Matching a prescribed band gap within crystals that contain magnesium

Among 12 crystals that contain magnesium, one with a band gap of 1.117 eV within 0.200 eV is sought. Candidates are calculated one after another using PBE in the unnamed plane-wave code. Each candidate's formation energy has been determined in earlier calculations. The values are as follows.

```
candidate             formation energy (eV/atom)
Ba3MgNb2O9 (P-3m1)                       -2.9266
MgPbS2 (I4/mcm)                          -0.8294
MgZnSn4O10 (Amm2)                        -1.6816
Sr3MgSi8 (R32)                           -0.2287
MgZnSi2O6 (R3)                           -2.4009
BaSr2MgSn2O8 (P-3m1)                     -2.1999
Li2Mg (Cmcm)                             -0.0385
Mg2SiSnO6 (R3)                           -2.3351
MgZn4CuO6 (P3m1)                         -1.4353
SrMgCl4 (Cmc2_1)                         -2.1548
Mg4Si3SnN8 (P3m1)                        -0.6529
Na2MgMn3O8 (R-3m)                        -1.8699
```

Earlier results for crystals that contain magnesium show that those with a higher formation energy mostly have a smaller band gap. This trend guides the choice of candidates. The first candidate is Li2Mg, with a band gap of 0.000 eV. This is too low, so a crystal with a lower formation energy is taken next: Mg4Si3SnN8, whose formation energy is -0.6529 eV/atom. It gives 0.782 eV. The last two results, taken on a straight line, point to a formation energy of about -0.9161 eV/atom. The closest remaining crystal, MgPbS2 with -0.8294 eV/atom, gives 0.167 eV. Against the expected trend, MgPbS2 gives a result further from the target. The formation energy is evidently not the only factor, and the search goes on. A result below the target calls for a crystal with a lower formation energy. The next candidate, MgZn4CuO6 (-1.4353 eV/atom), gives 0.000 eV. The result for MgZn4CuO6 moved away from the target, contrary to the rule of thumb, so the formation energy does not determine the outcome alone. The search continues. Since the result is too low, SrMgCl4 is chosen next for its lower formation energy (-2.1548 eV/atom). Its calculation yields 4.898 eV. By a linear estimate, the target corresponds to a formation energy of about -1.5994 eV/atom. MgZnSn4O10, whose formation energy of -1.6816 eV/atom is nearest among the remaining candidates, yields 1.286 eV. With its result inside the tolerance, this crystal is the one sought, and no further candidates are examined.